Reaching a target minimum direct gap in SrTi2PbO6 (I-42m) by varying the biaxial strain in the (001) plane

The question: at which biaxial strain in the (001) plane does the minimum direct gap of SrTi2PbO6 (I-42m) reach 1.742 eV, within 0.010 eV? Calculations with PBEsol in VASP answer it. Runs are available only at 0, +1.5, +3 and +4.5 %.

At 0 %, the first run yields 1.977 eV. The first run used an extreme setting. Its value is too high. Only settings on one side remain. The next run uses +3 %. It gives 1.789 eV. Right direction, not yet far enough. The run at +4.5 % yields 1.747 eV. This falls within the tolerance. No further runs are needed.